**Strain along [0001] under uniaxial stress needed for a target uniaxial stress in InAlN2 (R3m)**

The question is which strain along [0001] under uniaxial stress brings the uniaxial stress of InAlN2 (R3m) to 4.96 GPa, within 0.50 GPa. It is answered with PBE+D3 in CP2K 2026.2. The data set covers -1.6, -0.8, +0.8 and +1.6 % and no other settings.

Run 1 is at -0.8 %. The result is -2.39 GPa. The last value was too low. It is known that more stretching needs more tensile stress. The next run therefore uses +0.8 %, and the result is 2.38 GPa. Drawing a straight line through the last two results puts the target near +1.67 %. The closest setting we can use is +1.6 %. The result is 4.76 GPa. This is close enough to 4.96 GPa. The search is complete.